The question was which of these 10 films that contain hafnium has a minimum direct gap of 3.0 eV, give or take 0.1 eV. I ran the candidates one by one with r2SCAN in VASP 6.6.1.

The table lists the mean nearest-neighbour distance of every candidate. These values come from earlier calculations.

| candidate | crystal structure | film | mean nearest-neighbour distance (Å) |
|---|---|---|---|
| HfNbNO3(100) | P2_1 | 14.9 Å | 1.987 |
| HfO2(100) | C2/m | 12.6 Å | 1.971 |
| HfGeO4(100) | Cmmm | 6.5 Å | 1.878 |
| ZrHfS4(100) | I-4m2 | 7.6 Å | 2.442 |
| HfSnS4(110) | Imma | 10.4 Å | 2.447 |
| Sc2HfGeO7(010) | Cm | 13.2 Å | 1.879 |
| ZrHfSe4(010) | P2_1/m | 5.9 Å | 2.594 |
| HfSnO4(110) | I4_1md | 9.6 Å | 2.008 |
| SrHfSb2(11-20) | R-3m | 4.2 Å | 2.925 |
| MgHf2O5(001) | Cmcm | 5.2 Å | 1.923 |

Among films that contain hafnium, a larger mean nearest-neighbour distance mostly goes with a smaller minimum direct gap. That guides the choice here.

1. First up was HfSnS4(110). The result was 1.4 eV.
2. The result was below the target. So I went to a smaller mean nearest-neighbour distance and chose HfSnO4(110) (2.008 Å). That gave 3.0 eV.

This one fits, so I stopped here.